The question here is at which thickness of a film with (001) faces the mean nearest-neighbour distance of Al2O3 (C2/m) reaches 1.781 Å, within 0.001 Å, and we answer it with PBE calculations in Quantum ESPRESSO 7.5. The settings open to us are 5.5, 11, 16.5 and 22 Å, and no runs are possible in between.

The first run, at 16.5 Å, gives 1.788 Å. Because the result is too high and the trend is not yet known, a second calculation follows at 22 Å, with 1.792 Å. That was the wrong direction. Going back to the other side, at 11 Å, gives 1.781 Å. With that, the result sits within the tolerance of the target, and the search closes after three runs.